The search covers 10 crystals that contain oxygen. For each candidate, VASP calculates the elastic constant C44 with PBEsol. The target is 149.94 GPa, with a tolerance of 3.00 GPa.

For each candidate, the formation energy is already known from earlier calculations. The table shows these values.

| candidate | structure | formation energy (eV/atom) |
|---|---|---|
| Ba2NbFeO6 | P4/mmm | -2.599 |
| BaMoP2O8 | P-3m1 | -2.441 |
| SrAs2O6 | P-31m | -1.897 |
| MgZnO2 | P3m1 | -2.101 |
| GaBO3 | R-3c | -2.229 |
| LiCoSeO | R3m | -0.985 |
| SrZrAl2O6 | P4/mmm | -3.070 |
| La3MgO | Pm-3m | -1.257 |
| Ba2HfPbO6 | P4/mmm | -2.635 |
| Sc3InO | Pm-3m | -1.593 |

Earlier results for crystals that contain oxygen show that those with a higher formation energy mostly have a lower elastic constant C44. This guides the choice of candidates. The search begins with MgZnO2, which gives an elastic constant C44 of 42.94 GPa. Since the value is too low, the next crystal needs a lower formation energy. SrZrAl2O6 has a formation energy of -3.070 eV/atom. Its calculated value is 148.69 GPa. This crystal meets the tolerance. The search among candidates is complete.